I searched 9 crystals that contain palladium for one with a density of states near the Fermi level of 0.8 states/eV per atom, allowing 0.1 states/eV per atom either way. The density of states near the Fermi level of each candidate came from a separate optB88-vdW calculation in VASP 6.6.1.

What we did know from the start is the mean atomic mass of each crystal:

```json
[
  {"candidate": "Pd3Pt (P-6m2)", "mean atomic mass (u)": 128.59},
  {"candidate": "NiPdPt2 (Pmmm)", "mean atomic mass (u)": 138.82},
  {"candidate": "PdPtSi (P6_3/mmc)", "mean atomic mass (u)": 109.86},
  {"candidate": "CoPd2PtGe4 (Pm)", "mean atomic mass (u)": 94.67},
  {"candidate": "CuPd2Sn (P4/mmm)", "mean atomic mass (u)": 98.77},
  {"candidate": "Ti3CoPd2Ge3 (Amm2)", "mean atomic mass (u)": 70.36},
  {"candidate": "PdPtSi2 (P2_1/m)", "mean atomic mass (u)": 89.42},
  {"candidate": "NiPd2Si6 (Immm)", "mean atomic mass (u)": 48.89},
  {"candidate": "Pd3PtSi2Ge2 (Pm)", "mean atomic mass (u)": 89.47}
]
```

Among crystals that contain palladium, a higher mean atomic mass has mostly gone with a higher density of states near the Fermi level in earlier results. I used that to guide the choice. Starting with Pd3Pt, the calculated density of states near the Fermi level is 2.3 states/eV per atom. That is too high, so the next candidate should have a lower mean atomic mass: Ti3CoPd2Ge3, with a mean atomic mass of 70.36 u. It gives 0.8 states/eV per atom. This is close enough to the target of 0.8 states/eV per atom, so the search ends here, after two runs.